The strain along [100] under uniaxial stress is varied until the volume per atom of InAlN2 (Cm) equals 12.604 Å³ to within 0.020 Å³. Each run is a calculation with MACE-MPA-0+D3(BJ) in MACE. Runs can be carried out at -3, -1.5, 0, +1.5 and +3 % only.

Starting at 0 %, the value obtained is 12.773 Å³.

The present value is too high. As stretching a crystal usually gives it more volume, the appropriate next setting is −1.5 %. The calculation at this setting gives 12.684 Å³.

From the last two points, a linear estimate puts the target at roughly −2.8 %. Using −3 %, the nearest available setting, the calculation gives 12.594 Å³.

This result is within the tolerance, and the search ends after three runs.